## Searching among crystals of three elements for a target effective hole mass

For a set of 12 crystals of three elements, the task is to find one with an effective hole mass of 1.6 mₑ, within 0.1 mₑ. Candidates are calculated one by one with r2SCAN in VASP.

The band gap of each candidate is known from earlier calculations and is listed in the table below.

| candidate | structure | band gap (eV) |
|---|---|---|
| HfSn3O8 | Pmmm | 2.4 |
| Al7As6P | R3m | 1.7 |
| BiPSe4 | Cmcm | 0.6 |
| Cd4Te3Se | I-42m | 1.1 |
| TaNbN2 | Pc | 0.6 |
| SnSiO4 | Pmn2_1 | 2.9 |
| Zn5PbSe6 | P3m1 | 0.7 |
| Sc5InN6 | P2/m | 0.9 |
| HgPb3S4 | P3m1 | 1.0 |
| Y3Ga4N7 | C2/m | 2.0 |
| Ca3V2O8 | C2/m | 3.9 |
| GdInO3 | P3m1 | 2.1 |

For crystals of three elements, earlier results show that a larger band gap mostly goes with a larger effective hole mass, and the choice of candidates followed this trend.

We start with BiPSe4, which gives an effective hole mass of 0.9 mₑ. Because this is too low, we move to a larger band gap and calculate Al7As6P, whose band gap is 1.7 eV. This gives 0.3 mₑ. The result of Al7As6P goes against the rule of thumb and lies further from the target, so the band gap does not explain everything. The search continues. Since the value is too low, the next candidate is Ca3V2O8, with a larger band gap of 3.9 eV. Its result is 2.4 mₑ. A straight line through the last two results suggests a band gap near 3.1 eV. Of those remaining, SnSiO4 (2.9 eV) is closest, and it gives 1.6 mₑ. This is within the tolerance, and the search ended after four runs with this crystal.